Question: which pressure brings the mean nearest-neighbour distance of MnGa (P4/mmm) to 2.624 Å, within 0.003 Å? We use r2SCAN calculations in VASP 6.6.1 to find out. Pick the setting from this list: 0, 3, 6 and 9 GPa. Other values cannot be run.

The first run is at 0 GPa. It gives 2.674 Å.

The current value is too high. Because pressure usually brings the atoms closer together, the next setting is 6 GPa. This run gives 2.624 Å. We are close enough to 2.624 Å now, so we stop. In total we made two runs.